Our question concerns WSe2 (single layer): which biaxial strain in its plane yields a minimum direct gap of 1.324 eV within 0.020 eV? We proceed by running PBE calculations in VASP 6.6.1. Calculations are available only at 0, +1, +2 and +3 %, so the answer has to be one of these settings.

The search opens with a run at 0 %, which gives 1.547 eV. The first run used a setting at the end of the available range, and its result was too high. Only settings on one side therefore remain, and the next to try is +2 %, which gives 1.320 eV. Since this is within the tolerance of the target value, the search is complete after two runs.